This section identifies a crystal among 10 films with (100) faces whose electron affinity equals 2.020 eV within 0.100 eV. Each candidate is calculated in turn with HSE06@PBE in GPAW. A preceding relaxation with PBEsol provides the crystal structures used here. We list the band gap of all candidates, taken from earlier calculations, in the table below.

```
candidate,crystal structure,film,band gap (eV)
ZrSiO4(100),I-4m2,5.6 Å,5.0
SrCa2F6(100),I4/mmm,7.8 Å,7.6
Si3Ge(100),Pmn2_1,"7.8 Å, H-capped",1.8
SiGeN2O(100),P2_1,9.6 Å,4.4
Li2GeO3(100),Cmc2_1,9.6 Å,5.6
Te8Se(100),C2,14.8 Å,0.9
CsHF2(100),I4/mcm,12.2 Å,8.4
TaNbO5(100),Pmn2_1,9.6 Å,4.1
Mg3Se2S(100),I-4m2,8.3 Å,3.8
ZnCd2SeS2(100),Imm2,6.1 Å,2.8
```

The choice of candidates follows a trend seen in earlier results for films with (100) faces. In these, a larger band gap usually comes with a smaller electron affinity.

1. The search begins with Si3Ge(100), which yields 3.174 eV.
2. Since the result is too high, the next candidate has a larger band gap. TaNbO5(100) (4.1 eV) gives 3.246 eV.
3. The rule of thumb fails for TaNbO5(100), whose result lies further from the target. The band gap alone thus does not determine the result, and we continue. Since the result is too high, the next candidate has a larger band gap. Li2GeO3(100) (5.6 eV) gives 1.996 eV.

The value matches the target of 2.020 eV within the tolerance, so this crystal ends the search after three runs.